Our question concerns CuW (R-3m): which biaxial strain in the (0001) plane yields a Fermi velocity of 6.176 ×10⁵ m/s within 0.020 ×10⁵ m/s? We proceed by running PBEsol calculations in CP2K. Calculations are available only at -2.25, -1.5, -0.75 and 0 %, so the answer has to be one of these settings.

We begin at −0.75 % and obtain 6.009 ×10⁵ m/s. We are below the target, but one result is not enough to fix the direction. A run at 0 % gives 5.843 ×10⁵ m/s. Drawing a straight line through the last two results, we expect the target near −1.50 %. We therefore run at −1.5 %, the closest available setting, and obtain 6.171 ×10⁵ m/s. The result is therefore acceptable and no further runs are needed.

The complete sequence of runs is set out in the following table.

```
strain (%)  mean Fermi velocity (×10⁵ m/s)
−0.75                                6.009
0                                    5.843
−1.5                                 6.171
```